# Screening crystals of three elements for a target effective hole mass

The question was which of 13 crystals of three elements had an effective hole mass of 0.156 mₑ, within 0.030 mₑ. I calculated the effective hole mass for one candidate at a time with WC in GPAW.

I started from the minimum direct gap values that earlier calculations had produced for the candidates:

```
candidate         structure  minimum direct gap (eV)
YScO3                  P3m1                     4.06
K3BrO                 Pm-3m                     0.99
MgAl2S4              spinel                     2.46
YGaO3      cubic perovskite                     3.37
LiGaSe2               I-42d                     2.05
ScAlO3                  R3c                     4.85
SrAsH                   R3m                     1.53
LuGaO3                 R-3c                     3.47
AlBN2                  P3m1                     4.97
Mg3AsP                 Pmm2                     1.18
ZnGeP2                I-42d                     1.25
AlInS3                  R3c                     1.69
SrAg2Se2              P-3m1                     0.39
```

Among crystals of three elements, earlier results showed minimum direct gap and effective hole mass mostly rising together: a larger minimum direct gap usually meant a larger effective hole mass. This guided the choice. My first pick was LuGaO3, with a result of 0.939 mₑ. Since the value was too high, I went for SrAg2Se2, with a smaller minimum direct gap of 0.39 eV. It came out at 0.160 mₑ. With this crystal inside the tolerance, the search was complete after two runs.